### Determination of the biaxial strain in the (0001) plane that sets the volume per atom of NiS (R3m)

Target: a volume per atom of 12.861 Å³ for NiS (R3m), within 0.030 Å³. Variable: biaxial strain in the (0001) plane. Method: PBEsol in VASP 6.6.1. For this search, runs are limited to -2, -1, 0, +1 and +2 %.

A first calculation at 0 % gives 13.189 Å³.
With the result too high, the search turns to the side indicated by physics: stretching a crystal usually gives it more volume. Accordingly, -2 % is run next and returns 12.867 Å³.
The result matches 12.861 Å³ within the tolerance. The search ends here.